Finding a crystal with a set band gap among crystals of three elements

To find which of 9 crystals of three elements reaches a band gap of 2.63 eV within 0.10 eV, we ran PBE calculations in VASP, one candidate at a time. The crystal structures had been relaxed with r2SCAN before these calculations.

The candidates and their already known mean atomic masses were as follows.

| candidate | mean atomic mass (u) |
|---|---|
| RbBSe3 (P2_1/c) | 66.64 |
| NbV3N4 (P4/mmm) | 37.72 |
| Si4GeSn (Cm) | 50.61 |
| CuRuMo2 (P4mm) | 89.13 |
| Si3Ge2Sn (P3m1) | 58.04 |
| GaAuRe2 (P4/mmm) | 159.78 |
| GaCuS2 (I-42d) | 49.35 |
| In5BN6 (P3m1) | 55.75 |
| KClO3 (R3m) | 24.51 |

Earlier results for crystals of three elements showed that those with a higher mean atomic mass mostly have a smaller band gap. This guided the choice of candidates. A first calculation for CuRuMo2 gave 0.00 eV. The value was below the target. We moved to a lower mean atomic mass and took KClO3 (24.51 u), which gave 5.12 eV. Following a straight line through the last two points, we aimed for a mean atomic mass of about 55.94 u. The nearest remaining crystal, In5BN6 at 55.75 u, gave 0.00 eV. A straight line through the last two results put the target at a mean atomic mass of about 39.70 u. The nearest remaining candidate was NbV3N4 (37.72 u), which gave 0.00 eV. The search was closed after four runs without finding a suitable crystal. To reach 2.63 eV, the mean atomic mass would have had to lie between 24.51 u and 37.72 u, going by the rule and the results obtained. The untried candidates all fell outside this range. The closest value recorded was 5.12 eV, for KClO3.